We search 10 crystals of space group P3m1 that contain arsenic for one with a band gap of 0.39 eV, within 0.05 eV, and calculate each candidate in turn with PBEsol in Elk 10.4.9. A relaxation with r2SCAN provides the crystal structures for these calculations. For each candidate we already know the mean atomic mass, as listed below.

| candidate | mean atomic mass (u) |
|---|---|
| GaAlAs2 | 61.64 |
| SrMg2AsP | 48.43 |
| Al3SbAsP | 51.43 |
| Ga2InSbAs2 | 87.64 |
| BaMg2AsP | 58.37 |
| CaMg2AsP | 38.92 |
| GaInAs2 | 83.60 |
| Al6SbAs5 | 54.86 |
| InBAsN | 53.64 |
| In2SbAs | 106.58 |

Among crystals of space group P3m1 that contain arsenic, a higher mean atomic mass mostly goes with a smaller band gap, according to earlier results. This guides which candidate we try.

1. First comes CaMg2AsP, with a result of 1.27 eV.
2. Too high, so we pick GaInAs2, with a higher mean atomic mass of 83.60 u, and get 0.00 eV.
3. We need a higher result, so we take GaAlAs2, with a lower mean atomic mass of 61.64 u. The calculation gives 0.70 eV.

We close the search with three runs done and no hit. The wanted crystal should have a mean atomic mass between 61.64 u and 83.60 u, according to the results and the search rule, but the list of untried candidates holds none in that range. The closest value belongs to GaAlAs2, at 0.70 eV.